Calculations with SevenNet-l3i5, run in SevenNet, were used to find the pressure that brings the lattice parameter b of AlGa3O6 (Cm) to 2.991 Å, allowing a deviation of 0.003 Å. For this question the available runs cover 0, 3, 6, 9 and 12 GPa only.

At 12 GPa, the starting point, the calculation yields 2.975 Å. The value so far is too low, and since pressure usually shortens the lattice parameters, the next setting to try is 9 GPa, which gives 2.989 Å. The value is close enough to the target of 2.991 Å, which ends the search after two runs.